**The density of states near the Fermi level of crystals that contain mercury: locating a chosen value**

Here 12 crystals that contain mercury are searched for a density of states near the Fermi level of 0.432 states/eV per atom, within 0.030 states/eV per atom, with one candidate at a time calculated by PBEsol in Elk 10.4.9.

Already known for each candidate is the mean atomic mass, given in the following table.

<table>
<tr><th>candidate</th><th>mean atomic mass (u)</th></tr>
<tr><td>HgTe (rock salt)</td><td>164.09</td></tr>
<tr><td>ZrHg3 (Cu3Au type)</td><td>173.25</td></tr>
<tr><td>NaHgH3 (cubic perovskite)</td><td>45.32</td></tr>
<tr><td>Hf2Hg (I4/mmm)</td><td>185.86</td></tr>
<tr><td>YHg (CsCl type)</td><td>144.75</td></tr>
<tr><td>Hg3SeS2 (P-3m1)</td><td>124.14</td></tr>
<tr><td>AuHgH3 (cubic perovskite)</td><td>80.12</td></tr>
<tr><td>LiHg (CsCl type)</td><td>103.77</td></tr>
<tr><td>NiHg3 (Cu3Au type)</td><td>165.12</td></tr>
<tr><td>HgSiSb2 (P4/mmm)</td><td>118.05</td></tr>
<tr><td>AgHgH3 (cubic perovskite)</td><td>62.30</td></tr>
<tr><td>HgPbSeS (Pmm2)</td><td>129.71</td></tr>
</table>

Among crystals that contain mercury, a higher mean atomic mass has mostly gone with a higher density of states near the Fermi level in earlier results, and this guides the search.

1. Calculated first, YHg gives 1.050 states/eV per atom.
2. Next, because the value is too high, comes NaHgH3, whose mean atomic mass of 45.32 u is lower. Its result is 0.114 states/eV per atom.
3. Taking a straight line through the last two results, a mean atomic mass of about 79.10 u should meet the target. This makes AuHgH3, at 80.12 u, the next choice, and it gives 0.391 states/eV per atom.
4. With the result below the target, LiHg is chosen for its higher mean atomic mass of 103.77 u. It gives 0.298 states/eV per atom.
5. Against expectation, LiHg led away from the target, so factors besides the mean atomic mass matter. The search continues nonetheless. With the result below the target, Hg3SeS2 is chosen for its higher mean atomic mass of 124.14 u. It gives 0.425 states/eV per atom.

Since this is within the tolerance of the target value, this crystal is the one that was looked for, found after five runs.